**Screening of crystals that contain cobalt for a target volume per atom**

The task is to find which of 12 crystals that contain cobalt has a volume per atom of 8.538 Å³, within 0.300 Å³. Single-candidate runs with PBEsol in VASP are used. The following table gives the mean atomic mass, known beforehand, for every candidate.

```
candidate   structure  mean atomic mass (u)
CoWSi2Ge2      P4/mmm                    74
FeCoB2           Imma                    34
Co3NiSn2         Amm2                    79
Fe2CoGe         F-43m                    61
Co3Sn2TeSe        R3m                    89
Co2NiIrGe4     P4/mmm                    82
Al4CoNi3         R-3m                    43
Zr6ZnCo          Pm-3                    84
Co4PdPt2Ir       P2/m                   116
Co2NiPt12        I4/m                   168
CoNiO3            R-3                    33
CoSi        NiAs type                    44
```

In earlier results for crystals that contain cobalt, mean atomic mass and volume per atom mostly rise together, with a higher mean atomic mass corresponding to a larger volume per atom. Candidates are chosen accordingly.

The first candidate is Fe2CoGe. Its volume per atom comes out as 11.167 Å³. Too high. Moving to a lower mean atomic mass, CoNiO3 (33 u) is calculated next and gives 8.583 Å³. With a deviation from 8.538 Å³ inside the tolerance, this crystal is the one sought.